For TaCd2N3 (C2/m), the lattice parameter c depends on share of Cd replaced by Zn. Which value gives 5.358 Å, within 0.020 Å? r2SCAN calculations in the unnamed code decide. We may pick from 0, 25, 50 and 100 %. No other setting can be run.

At 0 %, the first run gives 5.803 Å. Because the first run sat at the end of the range and came out too high, only one side can be searched. 50 % is tried next. It yields 5.527 Å. The linear estimate from the last two runs is 81 %. Nearest to that is 100 %, which gives 5.353 Å. Close enough. The target of 5.358 Å is reached, and the search ends after three runs.